This section records a search among 16 crystals of space group P-3m1 for one with a minimum direct gap of 1.76 eV, within 0.07 eV. Each candidate was calculated in turn with rev-vdW-DF2 in Quantum ESPRESSO 7.5.

For all candidates, the mean atomic mass was known beforehand. It is listed here.

| candidate | mean atomic mass (u) |
|---|---|
| Mg2Ga2Te2S3 | 60 |
| ZrPtS4 | 69 |
| WMoS4 | 68 |
| Si3H | 21 |
| Ge2P2Te5 | 94 |
| SiH | 15 |
| ZrSn2S6 | 58 |
| HfSeS | 97 |
| ZrSnSe4 | 88 |
| Pb3Te2Se | 159 |
| Ge2Bi2Se5 | 106 |
| HfPtS4 | 84 |
| B2SbN3 | 31 |
| Sc2GeSb2Te7 | 108 |
| Sb2S3 | 68 |
| MgAl2H8 | 8 |

For crystals of space group P-3m1, earlier results indicate that a higher mean atomic mass mostly goes with a smaller value of minimum direct gap, and I chose the candidates with this in mind. My first calculation was for Ge2P2Te5. The result is 0.28 eV. Too low, so I looked for a lower mean atomic mass and took B2SbN3 (31 u). The result is 1.80 eV. This crystal is the one I was looking for.